The task is to find which of 13 crystals that contain sodium has a minimum direct gap of 4.99 eV, to within 0.20 eV. Calculations with PBE in FLEUR MaX-R8.1 give the minimum direct gap of one candidate at a time. We already know the mean atomic mass of every candidate and list it below.

| candidate | structure | mean atomic mass (u) |
|---|---|---|
| NaYS2 | R-3m | 44.0 |
| NaMgSb | P4/nmm | 56.4 |
| Na2Ca2SbAs | P4mm | 53.8 |
| NaI | CsCl type | 74.9 |
| NaCaIn3P4 | P-43m | 59.0 |
| Na3IO | Pm-3m | 42.4 |
| Na2TiCl6 | Fm-3m | 34.1 |
| KNaCl2 | R-3m | 33.2 |
| Na2Tl2PBr | P4mm | 94.3 |
| NaYO2 | R-3m | 36.0 |
| Na2AuP | Cmcm | 68.5 |
| Rb2Na2PBr | P4mm | 54.6 |
| NaYSe2 | R-3m | 67.5 |

Earlier results indicate that, within crystals that contain sodium, the minimum direct gap is mostly smaller where the mean atomic mass is higher. This trend guides the selection.

1. We begin with NaI and obtain 2.83 eV.
2. Too low, so we pick a crystal with a lower mean atomic mass. The choice is Na2Ca2SbAs, at 53.8 u, which gives 1.10 eV.
3. The result for Na2Ca2SbAs moves away from the target, against the rule of thumb, so the mean atomic mass is not all that matters. The search goes on. Since the value is too low, the search moves to KNaCl2, whose mean atomic mass is lower at 33.2 u. Its result is 4.96 eV.

The search therefore ends with this crystal, after three runs.